For LaAs (rock salt), the density depends on the biaxial strain in the (110) plane. Runs with PET-MAD-S 1.6 in UPET find the biaxial strain in the (110) plane that gives 6.22 g/cm³, within 0.01 g/cm³. Calculations can be done at -1.5, -1, -0.5 and 0 % and at no other setting.

The search starts at 0 %. The result is 6.10 g/cm³. Result so far: too low. From physics, stretching a crystal usually lowers its density. The search therefore continues with -1 %, which gives 6.19 g/cm³. Drawing a straight line through the last two results points to about -1.33 %. The next run is at -1.5 %, the nearest possible. It gives 6.23 g/cm³. The target 6.22 g/cm³ is met within the tolerance. The search ends here.